Which crystal to pick among crystals of space group C2/m for a target formation energy

The goal here is to find, among 12 crystals of space group C2/m, one with a formation energy of −3.5122 eV/atom, within 0.0900 eV/atom. Candidates were calculated one after another with PBEsol in VASP. Below are the candidates with their mean atomic mass, a property known in advance.

```
candidate  mean atomic mass (u)
HfWN2                      97.6
ZrTa5N6                    90.0
Zr3CN2                     52.3
Lu2C2O7                    44.2
SnPb5S6                   112.3
YScO3                      36.4
Hf2TiN3                    74.5
In2AgAu3                  154.7
Ta3Nb4N7                   72.3
MnSbS2Br                   64.1
YSc2In2N5                  47.8
Zn13Co                     64.9
```

For crystals of space group C2/m, previous calculations suggest a simple rule: where the mean atomic mass is higher, the formation energy is mostly higher. The next candidate is picked accordingly.

First in line is Zr3CN2. Its formation energy is −1.6629 eV/atom. Since the value is too high, the next candidate should have a lower mean atomic mass. That is YScO3, at 36.4 u, and it yields −3.5664 eV/atom. The search is finished: this is the crystal that was sought, found after two runs.